The aim is to find the strain along [0001] under uniaxial stress at which the minimum direct gap of GaInCu2O4 (P-6m2) reaches 0.742 eV, within 0.006 eV. This is determined by a series of BLYP+D3(BJ) calculations in SIESTA. Calculations are available only at the following settings: -0.75, 0, +0.75 and +1.5 %.

At 0 %, the initial calculation yields 0.781 eV. The result lies above the target. To establish which way to proceed, the calculation is repeated at -0.75 %, with the result 0.818 eV.

A linear estimate from the last two runs places the target near +0.79 %. The closest setting available is +0.75 %, which yields 0.743 eV. This is within the tolerance around the target, and no further runs are needed. The search required three runs in total.

All runs of this study are tabulated below in the order of their execution.

| strain (%) | minimum direct gap (eV) |
|---|---|
| 0 | 0.781 |
| -0.75 | 0.818 |
| 0.75 | 0.743 |